We look among 15 crystals of two elements for one with a heat capacity at 300 K of 15.3 J/(K·mol of atoms), within 0.2 J/(K·mol of atoms). The heat capacity at 300 K is calculated with PET-OMAD-S in UPET, one candidate after another. Earlier calculations provide the volume per atom of every candidate. These values are collected in the following table.

| candidate | structure | volume per atom (Å³) |
|---|---|---|
| TaO | Pm-3m | 12.234 |
| TaSi2 | P6_222 | 14.311 |
| NbRh | P4/mmm | 15.308 |
| AlNi | CsCl type | 11.735 |
| MgAu | CsCl type | 17.230 |
| BeCu | CsCl type | 9.466 |
| WP | WC type | 14.239 |
| PtBi2 | Pa-3 | 25.273 |
| BaZn | R-3m | 31.918 |
| GaN | rock salt | 9.410 |
| GaRh | CsCl type | 13.335 |
| V3Sn | Pm-3n | 14.685 |
| ScTi | Pmma | 19.820 |
| NiH | rock salt | 6.179 |
| PtRu2 | CdI2 type | 13.906 |

The search is guided by a trend seen in earlier results for crystals of two elements, namely that those with a larger volume per atom mostly also have a higher heat capacity at 300 K.

The search opens with PtRu2, which gives 23.9 J/(K·mol of atoms). The result lies above the target, and we therefore turn to a crystal with a smaller volume per atom: NiH, whose volume per atom is 6.179 Å³. It gives 15.4 J/(K·mol of atoms). This value lies within the tolerance of the target, so this crystal is the one we were looking for.